We ask at which strain along [001] under uniaxial stress the density of Fe3C (Pnma) reaches 7.89 g/cm³, within 0.01 g/cm³. We answer this with SevenNet-0 calculations in SevenNet 0.13.0. Calculations are available only at -2, -1, 0, +1 and +2 %.

At 0 %, the first calculation yields 7.86 g/cm³. The result to date is too low. The next step follows from the fact that stretching a crystal usually lowers its density. Setting -2 % gives 7.92 g/cm³.

A straight line through the last two runs reaches the target near -1.0 %. The nearest available setting is -1 %. It gives 7.89 g/cm³. With this result inside the tolerance, the search stops.